## Finding the pressure that gives Al2GaCu2 (P3m1) a chosen mean nearest-neighbour distance

At which pressure does the mean nearest-neighbour distance of Al2GaCu2 (P3m1) come to 2.435 Å? The tolerance is 0.002 Å. To answer this, I ran MACE-MPA-0 calculations in MACE. The calculations can only be done at 0, 2, 4, 6 and 8 GPa.

At 4 GPa, the first run gives 2.448 Å. So far the result is too high. Since pressure usually brings the atoms closer together, the next setting should be 6 GPa. The run with 6 GPa gives 2.436 Å. This is within the tolerance. The search is complete.